Among 12 crystals that contain oxygen, one is sought whose minimum direct gap lies within 0.10 eV of 1.26 eV. Each candidate is calculated in turn with PBE in VASP 6.6.1. Earlier calculations give the following values of formation energy for the candidates.

| candidate | formation energy (eV/atom) |
|---|---|
| Ti2CdGeO6 (R3) | -2.24 |
| BaCaYTaO6 (F-43m) | -3.09 |
| Li2HfWO6 (C2) | -2.57 |
| BaSrTiPbO6 (Pmm2) | -2.39 |
| Li2TaNbO6 (P4/m) | -2.57 |
| WSiO5 (I4mm) | -2.19 |
| YScO3 (P2/m) | -3.47 |
| BaBe3O4 (P-62c) | -2.71 |
| Sr2I2O (Cmmm) | -2.02 |
| Li8TiGeO8 (Amm2) | -2.23 |
| ZrHf2Pb3O9 (P-3m1) | -2.53 |
| CaZn3O4 (Cm) | -1.75 |

Earlier work on crystals that contain oxygen shows that a higher formation energy is mostly found together with a smaller minimum direct gap, and this is used to direct the search.

1. The first candidate is BaSrTiPbO6, and its minimum direct gap comes out at 1.49 eV.
2. Above target. Next: Ti2CdGeO6, higher formation energy (-2.24 eV/atom). Result: 1.82 eV.
3. The outcome for Ti2CdGeO6 runs counter to the expected tendency. Clearly more than the formation energy matters here. The search is continued. Since the value lies above the target, Sr2I2O is chosen for its higher formation energy of -2.02 eV/atom. Its result is 2.68 eV.
4. Sr2I2O does not follow the working rule: its result lies further from the target. The formation energy cannot be the whole story, so the search proceeds. Since the value lies above the target, CaZn3O4 is chosen for its higher formation energy of -1.75 eV/atom. Its result is 1.31 eV.

That identifies the crystal in question, and the search stops here.